We sought the biaxial strain in the (001) plane at which the minimum direct gap of KInSe2 (I-42d) reaches 2.28 eV, within 0.02 eV, using HSE06@PBE calculations in GPAW 26.7.0. The geometries come from an earlier relaxation with PBE. The calculations are limited to -2, -1, 0, +1 and +2 %.

A first calculation at 0 % yielded 2.12 eV.

The value was too low, but one run cannot show the direction. We therefore ran a second calculation at −1 % and obtained 2.20 eV.

Drawing a straight line through the last two results gives about −2.0 % for the target. The closest setting available, −2 %, gave 2.27 eV.

This lies within the tolerance of the target value. No further runs are needed.